HfO2 (P4_2/nmc): search over strain along [001] under uniaxial stress for a target band gap

Goal: a band gap of 4.533 eV (within 0.008 eV) for HfO2 (P4_2/nmc), to be reached by adjusting the strain along [001] under uniaxial stress. All runs used WC in FLEUR MaX-R8.1. Before these runs, the structures had been relaxed using PBEsol. The runs were limited to -2.4, -1.2, 0, +1.2 and +2.4 %. No other settings were possible.

The series began at 0 %, with a result of 4.497 eV. Too low. With only one point the direction was not known, so a second run followed at -1.2 %, giving 4.465 eV. From a straight line through the last two points, the target lay at about +1.4 %. At +1.2 %, the nearest available setting, the result was 4.537 eV. That met the target within the tolerance. The search was closed after three runs.

The full list of runs, in order of execution, is given below.

| strain (%) | band gap (eV) |
|---|---|
| 0 | 4.497 |
| -1.2 | 4.465 |
| 1.2 | 4.537 |